## Log: density of NiSi3P4 (I-42m) as a function of pressure

Using PBE in GPAW, I vary the pressure until the density of NiSi3P4 (I-42m) is 3.24 g/cm³ to within 0.01 g/cm³. For this, I am restricted to runs at 0, 2, 4 and 6 GPa.

The first run, at 0 GPa, gives 3.12 g/cm³. Result is too low. From physics, pressure raises the density. Next I ran 2 GPa, and it gave 3.18 g/cm³.

A straight line through the last two runs reaches the target at about 4.0 GPa. The nearest setting available is 4 GPa, which gives 3.23 g/cm³. That matches 3.24 g/cm³ within tolerance. Done.